The target for CaCN2 (R-3m) is a mean nearest-neighbour distance of 1.5546 Å, within 0.0005 Å. The setting to find is the strain along [0001] under uniaxial stress, and PET-OMat-S calculations in UPET are used for it. Keep in mind that runs are restricted to 0, +1.5, +3 and +4.5 %.

At 0 %, the result is 1.5490 Å. The value so far is too low. Since stretching a crystal usually moves its atoms apart, the next setting to try is +1.5 %. It gives 1.5517 Å. A straight line through the last two runs reaches the target at about +3.1 %. The nearest available setting is +3 %, which gives 1.5549 Å. This meets the target, and we stop.

Below is a summary of the runs, in the sequence they were carried out.

| strain (%) | mean nearest-neighbour distance (Å) |
|---|---|
| 0 | 1.5490 |
| 1.5 | 1.5517 |
| 3 | 1.5549 |